The question is which of 9 crystals that contain germanium has a band gap of 2.945 eV, within 0.090 eV. The band gap is calculated with PBE+U in SIESTA, for one candidate at a time. The crystal structures had been relaxed with PBE before these calculations. The table lists each candidate with its mean atomic mass, which is already known.

| candidate | structure | mean atomic mass (u) |
|---|---|---|
| ZrGeO3 | Amm2 | 42.37 |
| HfTiSiGeO8 | I-4m2 | 37.92 |
| CoGeSnO4 | Pm | 44.90 |
| TiGeO4 | Pmn2_1 | 30.75 |
| TiGe2O6 | C2 | 32.12 |
| GeSnO3 | Amm2 | 47.87 |
| TiSi2GeN4O2 | P1 | 26.47 |
| SiGeN2O | P2_1 | 28.95 |
| Si3GeO8 | C2/m | 23.74 |

The choice is guided by earlier results. For crystals that contain germanium, those with a higher mean atomic mass mostly show a smaller band gap. The search begins with ZrGeO3, which gives 2.507 eV. The result is too low. The next candidate is HfTiSiGeO8, with a lower mean atomic mass of 37.92 u. It gives 2.920 eV. The value is close enough to 2.945 eV. This crystal is therefore the answer.